The question addressed is at which biaxial strain in the (0001) plane the band gap of PbSbAsO6 (P312) comes to 1.701 eV, within 0.040 eV. It is answered with LDA calculations in VASP 6.6.1. Calculations can be carried out at -2.4, -1.2, 0, +1.2 and +2.4 % and at no other settings.

The first run, at 0 %, gives 1.902 eV. A second run at -1.2 % is needed, because the first value is too high and one run gives no direction. It yields 2.117 eV. From a straight line through the two most recent results, the target is expected near +1.1 %. At +1.2 %, the closest available setting, 1.684 eV is obtained. The result is close enough to 1.701 eV, so the search is ended. In total, three runs were made.